For Y2AsBr3 (P4/mmm), the share of Y replaced by In giving a density of states near the Fermi level of 0.455 states/eV per atom within 0.006 states/eV per atom is sought by calculation (PBEsol, GPAW). Available settings for the runs: 0, 25, 50, 75 and 100 %. No other values can be run.

At 100 % the first run gives 0.469 states/eV per atom. The starting setting was the end of the available range, and its value was too high. The search can move in one direction only. Next: 50 %, giving 0.380 states/eV per atom. Bracket 50 % to 100 %. Intermediate run at 75 %: 0.454 states/eV per atom. That meets the target 0.455 states/eV per atom within tolerance. Search stopped after three runs. By interpolation between the runs, the exact value 0.455 states/eV per atom corresponds to about 76.7 %.